There are 13 candidates, all crystals that contain phosphorus. The goal is a minimum direct gap of 2.04 eV, with a tolerance of 0.08 eV. Calculations use G0W0@PBE in VASP, one crystal at a time. All crystal structures come from an earlier relaxation with PBEsol.

The mean atomic mass of all candidates is already at hand:

| candidate | structure | mean atomic mass (u) |
|---|---|---|
| Al2AsP | Pmn2_1 | 39.96 |
| GaIn2P3 | I-4m2 | 65.38 |
| Al2GaP3 | Cc | 36.10 |
| AlGa3AsP3 | R3m | 50.50 |
| BP | zinc blende | 20.89 |
| Ga3SbAsP | Imm2 | 72.80 |
| Al4As3P | Pmm2 | 45.46 |
| NaLi5P2 | P3m1 | 14.95 |
| Ca2PI | P3m1 | 59.51 |
| Al2B2PN3 | P3m1 | 18.57 |
| B2SbP | R3m | 43.59 |
| Al2GaP3 | I-4m2 | 36.10 |
| Al2AsP | R3m | 39.96 |

Earlier results for crystals that contain phosphorus show a trend. Those with a higher mean atomic mass mostly have a smaller minimum direct gap. This guides the choice. The opening candidate, Al2GaP3 (Cc), yields 2.58 eV. The value lies above the target. A candidate with a higher mean atomic mass is needed. Al4As3P, at 45.46 u, gives 2.04 eV. This crystal fits the requirement. No further candidates are needed.